Target: an effective electron mass of 0.55 mₑ, within 0.02 mₑ. Candidates: 14 crystals that contain silicon. Method: PBE+D3(BJ) in GPAW 26.7.0, one candidate per run. All calculations use structures previously relaxed with PBEsol.

The band gap of every candidate is known from earlier calculations:

| candidate | structure | band gap (eV) |
|---|---|---|
| Li8SiGeO8 | Amm2 | 4.70 |
| Mg2SiH2O5 | Imm2 | 4.48 |
| Si6GeSnO16 | C2/m | 3.24 |
| MgSiN2 | R3m | 1.61 |
| Si2N2O | Cmc2_1 | 5.18 |
| SiGeSn2O8 | I-4 | 1.49 |
| SiCO4 | C222_1 | 6.67 |
| Cd2SiGeN4 | P2_1 | 1.41 |
| SiGe5N8 | R-3m | 2.24 |
| SiO2 | P3_121 | 5.89 |
| Mg2SiGeN4 | P2_1 | 3.47 |
| SiGeSn2N4 | Pmc2_1 | 0.62 |
| SiGe2SnO8 | Immm | 1.78 |
| Si3SnO8 | R3m | 3.23 |

Within crystals that contain silicon, earlier results indicate that the effective electron mass is mostly larger where the band gap is larger. This guides which candidate comes next.

1. The first candidate is Cd2SiGeN4, with an effective electron mass of 0.21 mₑ.
2. The value falls short of the target, which points to a larger band gap. Li8SiGeO8, with 4.70 eV, gives 0.65 mₑ.
3. A linear estimate gives a band gap of about 3.95 eV for the target. Among those left, Mg2SiGeN4 with 3.47 eV is closest, and its value is 0.30 mₑ.
4. A straight line through the last two results puts the target at a band gap of about 4.35 eV. Of the remaining candidates, Mg2SiH2O5 comes nearest, at 4.48 eV, and gives 0.47 mₑ.

The search closes here. From the results and the rule used to pick candidates, the wanted band gap lies between 4.48 eV and 4.70 eV, and none of the untried crystals has a value in that range. Closest so far: Mg2SiH2O5, with 0.47 mₑ.